Calculations with the unnamed plane-wave code at the r2SCAN+rVV10 level are applied to 13 crystals of space group R3m, one at a time, to find a crystal whose mean nearest-neighbour distance is 2.963 Å within 0.030 Å.

For all candidates the mean atomic mass is available in advance, as the following table shows.

| candidate | mean atomic mass (u) |
|---|---|
| HgZnTe2 | 130.29 |
| Zr3Si4Ge4C3 | 50.90 |
| K2HN | 23.30 |
| In4SeS3 | 79.30 |
| In2SeS | 85.17 |
| Sc2GeS4 | 41.54 |
| Sc2GeSe4 | 68.35 |
| Si4Ge | 36.99 |
| BiSbTe2S | 123.60 |
| Sc2O3 | 27.58 |
| GeSn5C4 | 71.42 |
| VSbC2 | 49.18 |
| Sc2GeTe4 | 96.13 |

Earlier results for crystals of space group R3m point to a common trend: where the mean atomic mass is higher, the mean nearest-neighbour distance is mostly larger as well. This relation guided the choice of candidates.

Zr3Si4Ge4C3 is taken as the first candidate and yields 2.190 Å.

Since the target is undershot, the next candidate is BiSbTe2S, whose mean atomic mass is higher at 123.60 u, and it returns 2.972 Å.

The crystal thus satisfies the requirement, and the search concluded after two runs.